Locating a prescribed formation energy among crystals that contain iridium

A search was undertaken among 14 crystals that contain iridium for a formation energy of 0.2565 eV/atom, within 0.0500 eV/atom. Candidates are treated individually, with PBE in CP2K 2026.2. For each candidate, the mean nearest-neighbour distance has been determined in earlier calculations. These values are as follows.

| candidate | mean nearest-neighbour distance (Å) |
|---|---|
| NiIrSi2 (Pmn2_1) | 2.36 |
| YIr2Si2 (I4/mmm) | 2.55 |
| Ti4Au3Ir (P4/mmm) | 2.75 |
| LiZn2Ir (Heusler) | 2.62 |
| PdIr3Si3Ge (Pm) | 2.43 |
| Ni2IrSi6 (Immm) | 2.36 |
| Pd2PtIrSi4 (Pm) | 2.42 |
| AlCuIrRu (P4mm) | 2.56 |
| Al8NiRhIr2 (C222) | 2.54 |
| Al9CuAgIr (P4mm) | 2.75 |
| Ti4Pd3Ir (P4/mmm) | 2.72 |
| TiIr3O8 (Cmmm) | 1.98 |
| V3IrO6 (R3m) | 1.76 |
| Au2PtIr (P-6m2) | 2.80 |

Among crystals that contain iridium, earlier results indicate that a larger mean nearest-neighbour distance mostly goes with a higher formation energy. The selection of candidates is guided accordingly. The first candidate is NiIrSi2, whose formation energy comes out as -0.5937 eV/atom. Since the value falls short of the target, the next candidate was chosen with a larger mean nearest-neighbour distance. This is Au2PtIr, at 2.80 Å, and the result was 0.2609 eV/atom. This crystal is therefore the one sought, and the search is concluded after two runs.